### Crystals of space group I-4 that contain selenium: looking for a chosen band gap

We look for a crystal with a band gap of 0.497 eV, give or take 0.070 eV, among 11 crystals of space group I-4 that contain selenium. The band gap is computed for one candidate after another, with HSE06 in the unnamed code. The crystal structures used here had been relaxed beforehand with r2SCAN. We already have the mean atomic mass for all candidates, as listed below.

```
candidate	mean atomic mass (u)
BeAg2SnSe4	82.4
CdCuAgSnSe4	89.8
ZnCu2PbSe4	89.4
ZnAu2SiSe4	100.4
ZnCu2SiSe4	67.1
CuAgHgSnSe4	100.8
AlGaSe5	70.2
ZnCu2GeSe4	72.6
GaCuHg2Se4	106.3
ZnCuAgSnSe4	83.9
Cu2ZnSnSe4	78.4
```

Past results for crystals of space group I-4 that contain selenium point the way: a higher mean atomic mass has mostly come with a smaller band gap, and the choice follows from that.

The search begins with ZnAu2SiSe4. Its band gap is 0.838 eV.

Being too high, this points towards a higher mean atomic mass. The candidate GaCuHg2Se4, with a mean atomic mass of 106.3 u, gives 0.442 eV.

So this is the one, and no further candidates need checking.